# Search over biaxial strain in the (001) plane for the in-plane stress of CuAuSn8 (C222)

At which biaxial strain in the (001) plane does the in-plane stress of CuAuSn8 (C222) reach −1.059 GPa, within 0.100 GPa? Calculations with PBE in VASP answer this. Runs are available only at -1, -0.5, +0.5 and +1 %.

The search starts at −0.5 %, which gives −0.486 GPa. So far the value was too high. The next setting, −1 %, lies on the side indicated by the fact that more stretching needs more tensile stress. Its result was −0.995 GPa. After two runs, the setting −1 % gives −0.995 GPa, which meets the target of −1.059 GPa.